# The strain along [100] under uniaxial stress that gives CoNiSn2 (Pmm2) a chosen maximum atomic spin moment

We seek the strain along [100] under uniaxial stress for which the maximum atomic spin moment of CoNiSn2 (Pmm2) equals 0.502 μB within 0.008 μB. The calculations are done with PBE using the unnamed plane-wave code. The set of possible settings was limited to -1.2, 0, +1.2 and +2.4 %.

The starting point is +2.4 %. It gives 0.445 μB. Since the first setting lies at one end of the range, a result that is too low leaves only one side open. The search moves to 0 %. This run gives 0.525 μB. A straight line through the last two runs reaches the target at about +0.7 %. The nearest available setting is +1.2 %. It gives 0.485 μB. The search ends without a match. The target of 0.502 μB lies between the results for 0 % and +1.2 %. Neither result is within the tolerance. The best available setting is +1.2 %, which gives 0.485 μB. Linear interpolation places the target near +0.7 %.